**Locating a target formation energy among crystals that contain iron**

Calculations with PBE in Quantum ESPRESSO 7.5 are made for one candidate at a time, to find which of 13 crystals that contain iron has a formation energy of −0.43 eV/atom within 0.06 eV/atom.

The mean atomic mass of each candidate is already known and is listed below.

| candidate | mean atomic mass (u) |
|---|---|
| FeNi3Pt (I4mm) | 85.40 |
| CaFeCoAs2 (I-4m2) | 60.94 |
| FeCo2S4 (C2/m) | 43.14 |
| Mn3Fe3O8 (R-3m) | 32.88 |
| LiMnFeO4 (Imma) | 25.96 |
| FePdPt (P3m1) | 119.12 |
| FeCoNi9Pt (P3m1) | 69.84 |
| SrFe2As2 (I4/mmm) | 69.83 |
| MnFe2CoNi8 (C2/m) | 57.93 |
| Hf3TaFe8 (P3m1) | 96.93 |
| Ca2VFeO6 (P4/mmm) | 28.29 |
| Hf3Fe8W (P3m1) | 97.17 |
| ZnFeCo4S8 (F-43m) | 43.82 |

Earlier results for crystals that contain iron indicate that a higher mean atomic mass mostly comes with a higher formation energy, and the candidates are chosen with this in mind. The search starts with MnFe2CoNi8, giving −0.09 eV/atom. Too high a value is obtained, so the search moves to a lower mean atomic mass. For ZnFeCo4S8, with 43.82 u, the result is −0.46 eV/atom. This crystal is therefore the one sought, and the search is ended.